# ScTaO4 (I-4m2): finding the strain along [100] under uniaxial stress that gives a chosen volume per atom

The task is to find the strain along [100] under uniaxial stress that gives ScTaO4 (I-4m2) a volume per atom of 13.13 Å³, to within 0.01 Å³. The volume per atom is calculated with r2SCAN in VASP. Only the settings -3, -1.5, 0, +1.5 and +3 % can be computed.

We begin at 0 %. The result is 13.25 Å³. The value so far is too high. It is known that stretching a crystal usually gives it more volume. The next setting is therefore -3 %, on the side this points to. It gives 13.13 Å³. This value is close enough to the target of 13.13 Å³. No further run is needed.